We want to find, among 12 crystals of space group P-6m2, a crystal with an elastic constant C12 of 69.59 GPa, allowing 6.00 GPa either way. The elastic constant C12 is calculated for one candidate after another with PBE in the unnamed plane-wave code. The following table collects the volume per atom of each candidate from earlier calculations.

\begin{tabular}{lr}
\hline
candidate & volume per atom (Å³) \\
\hline
Ca2BrCl3 & 35.85 \\
La3ScGe3 & 28.87 \\
Y2ScAlO6 & 12.89 \\
Al4P2S3 & 19.06 \\
CsBa2AsBr2 & 42.14 \\
Lu2ScAlO6 & 12.52 \\
TaNb2C3 & 11.63 \\
CaZnO2 & 14.31 \\
InCu2Sb & 19.36 \\
YGaIn2O6 & 13.56 \\
TiNbInC & 15.49 \\
TiNb3N4 & 10.67 \\
\hline
\end{tabular}

Among crystals of space group P-6m2, earlier results show that the elastic constant C12 is mostly lower when the volume per atom is larger. This guides our choice of candidate. First up is Y2ScAlO6, for which we obtain 120.74 GPa. To bring the value down toward the target, we try InCu2Sb, with a larger volume per atom of 19.36 Å³. The result is 72.38 GPa. This crystal matches the target closely enough, and the search is complete.